Which of the 14 crystals of space group I-4 reaches a band gap of 0.5 eV, within 0.1 eV? We answer this by calculating candidates one at a time with PBE in CP2K. Before these calculations, the structures had already been relaxed with PBEsol. The following table lists the mean atomic mass of each candidate, known before the search.

```
candidate   mean atomic mass (u)
NaLiIn2Se4                    72
Zr2HfNbO8                     48
LiIn2CuSe4                    77
AlBiO4                        50
LiCrPO4                       22
ZrHfTiGeO8                    43
BaCdWMoO8                     55
TlAgSn2P4                     84
YNbGe2O8                      38
AlPO4                         20
ZrHfGeSnO8                    49
AlCuSn2P4                     56
Ca2TiGeN4                     32
BaCaTiSnO6                    44
```

Earlier results for crystals of space group I-4 show that those with a higher mean atomic mass mostly have a smaller band gap. We use this to guide the choice of candidates.

We started with YNbGe2O8, which gives 2.9 eV. The result is above the target, which points to a crystal with a higher mean atomic mass. Next is NaLiIn2Se4 (72 u), giving 1.6 eV. Since the value is too high, we picked TlAgSn2P4, which has a higher mean atomic mass of 84 u. The result is 0.0 eV. Drawing a straight line through the last two results, we expect the target at a mean atomic mass of roughly 80 u. LiIn2CuSe4, with 77 u, is the nearest remaining candidate and gives 0.5 eV. This crystal is the one we were looking for, so the search stops here.